# Finding the pressure at which TiNb3N4 (R-3m) reaches a target mean nearest-neighbour distance

We want a mean nearest-neighbour distance of 2.166 Å for TiNb3N4 (R-3m), within 0.001 Å. The setting to change is the pressure. All runs are PBE calculations in VASP. The choice is limited to 0, 1.5, 3 and 6 GPa. A run at a setting in between is not possible.

We start at 0 GPa. The result is 2.180 Å. So far the result is too high. Because pressure usually brings the atoms closer together, the next setting is 3 GPa. It gives 2.173 Å.

We draw a straight line through the last two results. It meets the target near 6.0 GPa. We run at 6 GPa, the closest setting, and get 2.166 Å. The value matches 2.166 Å within the tolerance, and no further run is needed.